This brief looks for the biaxial strain in the (001) plane at which MgAlInO4 (Imma) has a density of 4.79 g/cm³, to within 0.01 g/cm³. The calculations use MACE-MPA-0 and are run with MACE. For reference, the available settings are -2.25, -1.5, -0.75 and 0 %, and no others.

The first run, at 0 %, gives 4.75 g/cm³. It is known that stretching a crystal usually lowers its density. With the current value too low, the next setting to try is -0.75 %, which yields 4.79 g/cm³. That is close enough to the target of 4.79 g/cm³, and the search stops here.